### Target elastic constant C11: a search among crystals of space group I4_1/amd

Which of 11 crystals of space group I4_1/amd has an elastic constant C11 of 362.9 GPa, within 10.0 GPa? The elastic constant C11 is calculated for one candidate at a time, with PBEsol in VASP 6.6.1.

Earlier calculations give the formation energy for every candidate. These values are listed here.

<table>
<tr><th>candidate</th><th>formation energy (eV/atom)</th></tr>
<tr><td>SrSi2</td><td>-0.43</td></tr>
<tr><td>TiO2</td><td>-3.16</td></tr>
<tr><td>LuVS4</td><td>-1.17</td></tr>
<tr><td>TiSiS4</td><td>-0.85</td></tr>
<tr><td>HfSiS4</td><td>-1.06</td></tr>
<tr><td>LiYO2</td><td>-3.02</td></tr>
<tr><td>CaSi2</td><td>-0.42</td></tr>
<tr><td>CrB</td><td>-0.59</td></tr>
<tr><td>Ge2C</td><td>0.59</td></tr>
<tr><td>NbAl</td><td>-0.24</td></tr>
<tr><td>AuCl</td><td>-0.19</td></tr>
</table>

Known trend for crystals of space group I4_1/amd: as formation energy rises, elastic constant C11 mostly falls. The choice of candidates follows this.

1. Candidate 1 is CaSi2. The calculated elastic constant C11 is 80.3 GPa.
2. That is too low. Next comes a crystal with a lower formation energy: LiYO2, at -3.02 eV/atom. It gives 236.5 GPa.
3. The result is below the target. TiO2 has a lower formation energy (-3.16 eV/atom) and is tried next. It gives 357.9 GPa.

This crystal fits. The search is complete after three runs.